I sought, among 10 crystals that contain indium, a crystal with a band gap of 1.256 eV within 0.080 eV. The band gap was computed with AM05 in VASP, one candidate at a time. The geometries come from an earlier relaxation with PBE.

The candidates and their known mean atomic masses are as follows.

| candidate | mean atomic mass (u) |
|---|---|
| AlIn3Sb2As2 (Cm) | 95.60 |
| InMo3Te3 (P6_3/m) | 112.21 |
| ScAl2In3N6 (P31m) | 43.95 |
| InAu2Sb (P2_1/m) | 157.63 |
| InCuO (P-42m) | 64.79 |
| CsInBrF2 (Imm2) | 73.13 |
| GaInCu2O4 (P-6m2) | 46.95 |
| AlIn3P3N (Amm2) | 59.80 |
| AlGaIn2O6 (R3) | 42.23 |
| Al2Ga3InN6 (Cm) | 38.50 |

Earlier results for crystals that contain indium show that those with a higher mean atomic mass mostly have a smaller band gap. I use this to guide the choice of the next candidate.

I began with Al2Ga3InN6, for which the band gap comes out as 1.693 eV. The result is above the target. Moving to a higher mean atomic mass, I took GaInCu2O4, at 46.95 u, which gives 0.333 eV. From the last two results, a linear estimate gives a mean atomic mass of about 41.22 u for the target. The candidate left with the closest mean atomic mass is AlGaIn2O6 (42.23 u), and it gives 1.898 eV. Since the value exceeds the target, the next candidate should have a higher mean atomic mass. I chose ScAl2In3N6 (43.95 u) and obtained 1.265 eV. With this, I have found the crystal sought. The search took four runs.